Calculations with PBE in VASP are used to determine the biaxial strain in the (100) plane at which the strain normal to the plane of HfTiPb2O6 (P4mm) equals 1.00 %, within 0.09 %. Runs can be performed at -1.5, -0.75, +0.75 and +1.5 %, and at no other setting.

The first run, at +0.75 %, gives -0.44 %. It is known that a crystal that is stretched in a plane usually gets thinner across it. As the value was too low, the search moved to -0.75 %, and the result was 0.49 %. The linear estimate from the last two runs is about -1.57 %. The run is made at -1.5 %, the nearest available setting, and gives 0.98 %. This is within the tolerance, and the search was stopped after three runs.